## Finding the biaxial strain in the (001) plane that gives Hf3Ni2Si3 (Cmcm) a chosen density

The aim is a density of 10.095 g/cm³ for Hf3Ni2Si3 (Cmcm), within 0.010 g/cm³, and the setting to vary is the biaxial strain in the (001) plane. Each run is an r2SCAN calculation in the unnamed code. My calculations are limited to the following settings: 0, +0.5, +1 and +1.5 %.

I begin at 0 %, which gives 10.160 g/cm³.

The value so far is too high. Since stretching a crystal usually lowers its density, I move to +0.5 %, which gives 10.097 g/cm³. This is close enough to the target of 10.095 g/cm³, and the search ends after two runs.